## Setting the density of ZrHfCo4Si4 (Cmmm) by variation of share of Si replaced by Ge

Calculations (PBE, SIESTA) are used to find at which share of Si replaced by Ge the density of ZrHfCo4Si4 (Cmmm) equals 8.89 g/cm³, to within 0.07 g/cm³. The available settings are limited to 0, 25, 50, 75 and 100 %.

Starting at 75 %, a value of 8.60 g/cm³ is found.

Below target. To learn the direction, 100 % is tried next: 8.90 g/cm³.

This meets the target of 8.89 g/cm³ within the tolerance. No further runs were made.